I looked for a crystal with a mean nearest-neighbour distance of 2.33 Å, within 0.02 Å, among 13 crystals that contain ruthenium, working through them one at a time with SCAN in VASP 6.6.1.

The mean atomic mass, which did not need calculating, is given for each candidate in the table below.

```
candidate            mean atomic mass (u)
HfRu (CsCl type)                      140
RuSi (P6_3/mmc)                        65
TiRu2W (P4/mmm)                       108
ZrNiRuSi2 (I-4m2)                      61
PtRu (P4/nmm)                         148
ZrNbRu2Si2 (Pm)                        74
TaRuC2 (P4/mmm)                        77
LaRu2 (cubic Laves)                   114
NiPtRu2 (P-6m2)                       114
Co2Ni2RuSi10 (R3m)                     41
CoRuSi2 (P4/mmm)                       54
Al2Ru3Mo3 (R32)                        81
FeRuSi4 (P4/mmm)                       45
```

For crystals that contain ruthenium, earlier results show the mean atomic mass and mean nearest-neighbour distance mostly rise together: where the mean atomic mass is higher, the mean nearest-neighbour distance is mostly larger as well. That guided the choice.

For Co2Ni2RuSi10, the first one I calculated, the result was 2.29 Å. That is too low, so next I took a crystal with a higher mean atomic mass: FeRuSi4, whose mean atomic mass is 45 u. It gave 2.35 Å. This is therefore the crystal the search was meant to find, reached after two runs.